Finding a crystal with a given density among crystals of space group P-43m

We want to find, among 13 crystals of space group P-43m, one with a density of 5.120 g/cm³, give or take 0.100 g/cm³. Candidates are calculated one after another with PBEsol in the unnamed code.

Below, each candidate is listed with its known mean atomic mass.

\begin{tabular}{lr}
\hline
candidate & mean atomic mass (u) \\
\hline
In4Bi3As & 145.1 \\
AlIn3P4 & 61.9 \\
Zn3BeTe4 & 89.4 \\
ZnBe3Te4 & 75.4 \\
CdHg3Te4 & 153.1 \\
Al3InAs4 & 61.9 \\
In4BiAs3 & 111.6 \\
Ga4BiSb3 & 106.6 \\
In4SbP3 & 84.2 \\
In4Sb3P & 106.9 \\
Sn7C & 105.4 \\
Si4GeC3 & 27.6 \\
Si4Ge3C & 42.8 \\
\hline
\end{tabular}

In earlier work on crystals of space group P-43m, the density has generally been higher where the mean atomic mass is higher, so we pick candidates with that in mind. For Ga4BiSb3, the first candidate, the calculated density is 6.045 g/cm³. The result is too high. Choosing a lower mean atomic mass, we take In4SbP3, whose mean atomic mass is 84.2 u, and get 5.078 g/cm³. That matches the target of 5.120 g/cm³, and the search stops after two runs.